Calculations with MACE-MPA-0, run in MACE, were used to find the pressure that brings the volume per atom of Ti3SnPb2O9 (P4/mmm) to 12.10 Å³, allowing a deviation of 0.02 Å³. Calculations for this entry are available only at 0, 2, 4 and 6 GPa.

The opening run is made at 0 GPa and comes out at 12.48 Å³. So far the result is too high. It is known that pressure lowers the volume per atom, so 4 GPa is the natural next step, and it gives 12.22 Å³. A straight line through the last two runs reaches the target at about 5.8 GPa. The nearest available setting is 6 GPa, which gives 12.10 Å³. The result lies within the allowed deviation from the target, so the search ends after three runs.